This entry records a search among 12 crystals that contain germanium for a minimum direct gap of 1.76 eV, within 0.09 eV. I run PBE in VASP 6.6.1 for one candidate at a time. The volume per atom of each candidate is known from earlier calculations:

```
candidate	structure	volume per atom (Å³)
MgGeAsN	P3m1	18.6
GeSnO3	C2/c	15.4
Mg4SiGeO8	C2/m	10.3
Si2GePbO8	P3	18.8
ZnGeO2	Cmmm	15.5
Ta2Ge2O7	Fd-3m	13.2
Cs2TiGe3O9	P6_3/m	16.3
MgCdSiGeO6	R3	10.4
RuGe	zinc blende	20.8
ZrHfGe2O6	Amm2	14.3
ZrHfSiGeS8	I-4	19.3
MgGeSeS	R3m	20.8
```

Earlier results for crystals that contain germanium show that those with a larger volume per atom mostly have a smaller minimum direct gap. I use this to guide the choice.

For Mg4SiGeO8, the first candidate, I get 3.34 eV.

To bring the value down I go to a larger volume per atom: ZnGeO2 at 15.5 Å³ gives 0.88 eV.

Going by a straight line through the last two results, the target lies near a volume per atom of 13.6 Å³. The closest remaining candidate is Ta2Ge2O7, at 13.2 Å³, which gives 2.38 eV.

The last two results define a straight line that reaches the target at a volume per atom of about 14.2 Å³. Of the candidates not yet calculated, ZrHfGe2O6 (14.3 Å³) is closest, and its result is 3.04 eV.

The result for ZrHfGe2O6 moved away from the target, against the rule of thumb, so the volume per atom is not all that counts. I continue the search. To bring the value down I go to a larger volume per atom: GeSnO3 at 15.4 Å³ gives 1.71 eV.

The result for GeSnO3 is 1.71 eV, which meets the target. In total I made five runs.